Which of the 12 crystals of space group C2/c that contain oxygen reaches a minimum direct gap of 4.9 eV, within 0.2 eV? To answer this, PBEsol calculations in CP2K are run for one candidate at a time. All calculations start from structures previously relaxed with r2SCAN. Each candidate's mean atomic mass, known beforehand, appears in the table below.

| candidate | mean atomic mass (u) |
|---|---|
| Al2SiO5 | 20 |
| CaZnSi2O6 | 26 |
| CaCdSi2O6 | 30 |
| CdSi2SnO6 | 38 |
| YNbO4 | 41 |
| SbO2 | 51 |
| CaMgSi2O6 | 22 |
| Hf2N2O | 80 |
| GaCuW2O8 | 52 |
| ZnSi2SnO6 | 34 |
| MgSi2SnO6 | 30 |
| FeSbO2F2 | 41 |

The choice draws on earlier results for crystals of space group C2/c that contain oxygen: those with a higher mean atomic mass mostly show a smaller minimum direct gap.

The first candidate is Al2SiO5, with a minimum direct gap of 5.8 eV. Since the result is above the target, the next candidate has a higher mean atomic mass. The choice is CaCdSi2O6 (30 u), which gives 3.7 eV. With the result too low, CaMgSi2O6 is chosen for its lower mean atomic mass of 22 u. It yields 5.0 eV. That value lies close enough to 4.9 eV, and this crystal ends the search after three runs.